Which of 15 crystals that contain cobalt has a density of states near the Fermi level of 0.50 states/eV per atom, within 0.04 states/eV per atom? Density of states near the Fermi level is calculated for one candidate at a time with PBEsol in SIESTA 5.4.2.

Earlier calculations give the following mean nearest-neighbour distance for each candidate.

| candidate | mean nearest-neighbour distance (Å) |
|---|---|
| MnCoPtRu (P4mm) | 2.5422 |
| MnCoO2 (I4_1/amd) | 2.0771 |
| CoNiPd2Si2Sn2 (Pm) | 2.3871 |
| Co2NiSi6 (P-3m1) | 2.2887 |
| CoNiAs2 (P-3m1) | 2.3996 |
| Ta2Co3Mo3 (Amm2) | 2.5588 |
| CoSi2 (fluorite) | 2.3079 |
| CoPtO2 (R-3m) | 1.9141 |
| ZrGa5Co (P4/mmm) | 2.5467 |
| Fe2CoPt (I4/mmm) | 2.5773 |
| Al3Co2CuW2 (Pmmm) | 2.5510 |
| CoPd5 (C2/m) | 2.6795 |
| Co3Pt2 (C2/m) | 2.5276 |
| FeCo7 (P4/mmm) | 2.4365 |
| CoPdSeO (R3m) | 2.0594 |

Trend used for selection, valid for crystals that contain cobalt: a larger mean nearest-neighbour distance usually goes with a higher density of states near the Fermi level, according to earlier results.

First calculated: ZrGa5Co, with a density of states near the Fermi level of 0.37 states/eV per atom. This is too low, so a crystal with a larger mean nearest-neighbour distance is next: Fe2CoPt, with 2.5773 Å. It gives 0.97 states/eV per atom. Above target. A candidate with a smaller mean nearest-neighbour distance is taken: Al3Co2CuW2, mean nearest-neighbour distance = 2.5510 Å, giving 0.76 states/eV per atom. Status: no match. Expected mean nearest-neighbour distance range, from the results so far and the search rule: 2.5467 Å to 2.5510 Å. Untried candidates in that range: none. Closest result: ZrGa5Co, with 0.37 states/eV per atom.